I want to know at what biaxial strain in the (001) plane the minimum direct gap of NaBF4 (Cmcm) comes to 8.812 eV, within 0.010 eV, and I determine this from r2SCAN calculations run in VASP 6.6.1. Before these calculations, all structures had been relaxed with PBE. Only the following settings can be run: -1, 0, +1 and +2 %.

At +1 % the result is 8.896 eV. The result lies above the target. To see which way the value moves, I made a second run at 0 %. It comes out at 8.977 eV. From the last two runs, a linear estimate points to about +2.0 %, so I chose +2 % as the nearest available setting. It gives 8.805 eV. That is within tolerance, so I stopped there.